Among 12 films that contain cadmium, which one has an ionisation energy of 6.6 eV, within 0.1 eV? To answer this, we calculate the ionisation energy with HSE06@PBE in GPAW, one candidate after another. Each structure had first been relaxed with a different method, r2SCAN. The table below gives the band gap of each candidate, taken from earlier calculations.

```
candidate        crystal structure    film  band gap (eV)
Cd2HgSeS2(010)                  Cm   6.2 Å           2.19
Cd3TeSe2(10-10)             P6_3mc   3.8 Å           2.23
Cd2TeSe(11-20)                P3m1   6.7 Å           2.38
CdS(110)               zinc blende  12.4 Å           2.35
Cd2SeS(11-20)                 P3m1   4.2 Å           3.11
CdZnS2(11-20)                 P3m1   3.9 Å           3.72
BeCdSn2P4(100)                 I-4  11.3 Å           1.49
CdPbSeS(11-20)                P3m1   4.1 Å           1.43
BaCdSbF(100)                P4/nmm   4.6 Å           1.17
CdGeP2(110)                  I-42d   6.1 Å           1.27
CdPbTeS(11-20)                 R3m   6.3 Å           2.50
Cd6TeS5(100)                    C2  18.9 Å           1.90
```

Earlier results for films that contain cadmium show a pattern. Those with a larger band gap mostly have a higher ionisation energy. This guides the choice of candidates. A first calculation, for BeCdSn2P4(100), gives an ionisation energy of 5.2 eV. Too low. We move to a larger band gap and select CdPbTeS(11-20), with 2.50 eV. There the value is 5.4 eV. The value is too low. A larger band gap is called for, so CdZnS2(11-20) comes next (3.72 eV). The result is 7.0 eV. This is too high. The next candidate should have a smaller band gap. We take Cd2SeS(11-20), with a band gap of 3.11 eV. It gives 6.7 eV. The search is complete after four runs. This is the crystal sought.